Search over pressure for a target band gap in SrSnO3 (cubic perovskite)

At which pressure does SrSnO3 (cubic perovskite) attain a band gap of 2.14 eV, within 0.04 eV? The question was addressed by a series of PBEsol calculations in FLEUR. Of all conceivable settings, runs are possible only at 0, 2.5, 5 and 10 GPa.

An initial calculation at 0 GPa resulted in 1.40 eV.

A value that was too low was obtained with the first run, which used an extreme setting. Settings on one side only are left to be tried. 2.5 GPa was run next and yielded 1.60 eV.

Joining the last two results by a straight line puts the target at roughly 9.2 GPa. At 10 GPa, the nearest available setting, the result was 2.15 eV.

The target of 2.14 eV is thereby met within the tolerance, and the search was stopped.